This search looks for the strain along [1-100] under uniaxial stress that gives LiScS2 (R-3m) a minimum direct gap of 2.32 eV, within 0.01 eV. All runs use PBEsol in VASP. The available settings are 0, +0.75, +1.5 and +2.25 %, and no others can be run.

The first result, at 0 %, is 2.36 eV.

The first run already used the setting at one end of the range, and the result came out too high. That leaves only the settings on one side, so the next run uses +1.5 %, which gives 2.28 eV.

Drawing a straight line through the last two results puts the target near +0.75 %. We run the closest setting, +0.75 %, and get 2.32 eV.

That lands within the tolerance, so we are done after three runs.